**Finding the pressure that gives LiI (rock salt) a target density**

At which pressure does the density of LiI (rock salt) reach 4.30 g/cm³, within 0.03 g/cm³? We answer this with PET-OMat-S calculations in UPET. Keep in mind that runs are possible only at 0, 1, 2, 3 and 4 GPa.

Our first calculation is at 0 GPa. It gives 4.08 g/cm³.

The value so far is too low. Since pressure raises the density, the next run uses 2 GPa, which gives 4.44 g/cm³.

A straight line through the last two runs reaches the target at about 1.2 GPa. The nearest setting available is 1 GPa, and it gives 4.28 g/cm³.

This matches the target of 4.30 g/cm³ within the tolerance, so the search stops after three runs.

The table below lists every run described above, in the order in which it was made.

| pressure (GPa) | density (g/cm³) |
|---|---|
| 0 | 4.08 |
| 2 | 4.44 |
| 1 | 4.28 |